**Choosing among crystals of space group P-6m2 that contain chlorine to match a set effective hole mass**

This page records a search among 11 crystals of space group P-6m2 that contain chlorine for an effective hole mass of 2.241 mₑ, with a tolerance of 0.080 mₑ. Each candidate is calculated in turn with PBE in VASP. Earlier calculations give the following minimum direct gaps for the candidates.

| candidate | minimum direct gap (eV) |
|---|---|
| Li3BrCl2 | 4.6 |
| Cs3ICl2 | 3.7 |
| CsRbMg2Cl6 | 5.0 |
| KHfAsCl2 | 1.0 |
| K3ICl2 | 3.4 |
| Tl3Br2Cl | 2.1 |
| In3ICl2 | 1.2 |
| Rb3BrCl2 | 4.2 |
| Tl3BrCl2 | 2.2 |
| Cs2Cd2Br3Cl3 | 3.1 |
| In3BrCl2 | 1.3 |

In earlier work on crystals of space group P-6m2 that contain chlorine, the effective hole mass has generally been larger where the minimum direct gap is larger, so we pick candidates with that in mind.

The first candidate is Rb3BrCl2, and its effective hole mass comes out as 2.708 mₑ. Since the value is too high, a crystal with a smaller minimum direct gap comes next. That is Cs3ICl2, at 3.7 eV, and it yields 2.250 mₑ. This is the crystal in question, found after two runs.